For a set of 13 crystals of space group R3m, a candidate with a Young's modulus of 60 GPa, within 10 GPa, was sought. The calculations were performed with VASP 6.6.1 and PBE, one candidate at a time. The mean nearest-neighbour distance of each candidate, as known from earlier calculations, is listed in the following table.

| candidate | mean nearest-neighbour distance (Å) |
|---|---|
| AlGaIn2Sb4 | 2.74 |
| TiGe2SnO6 | 1.96 |
| Al2CuAg | 2.66 |
| Mg2ZnHgTe4 | 2.78 |
| Al4GaSb2As3 | 2.53 |
| B4SbAsP2 | 2.02 |
| NbCu3Se3S | 2.38 |
| MgCd4Se5 | 2.66 |
| Si3SnC4 | 1.91 |
| Al2Ga3As4P | 2.45 |
| KScPBr | 2.85 |
| ZrHfNi2Sn2 | 2.65 |
| ZnBe3Se3S | 2.22 |

The choice of the next candidate was based on earlier results for crystals of space group R3m, according to which a larger mean nearest-neighbour distance is mostly accompanied by a lower Young's modulus.

1. The calculation for B4SbAsP2, chosen as the first candidate, yielded 279 GPa.
2. This result is too high, so a crystal with a larger mean nearest-neighbour distance was chosen next: Mg2ZnHgTe4, whose mean nearest-neighbour distance is 2.78 Å. It gave 37 GPa.
3. According to a linear estimate, the target corresponded to a mean nearest-neighbour distance of about 2.71 Å. The next candidate was AlGaIn2Sb4 (2.74 Å), which gave 57 GPa.

With this value, the crystal sought was found, and no further candidates were examined.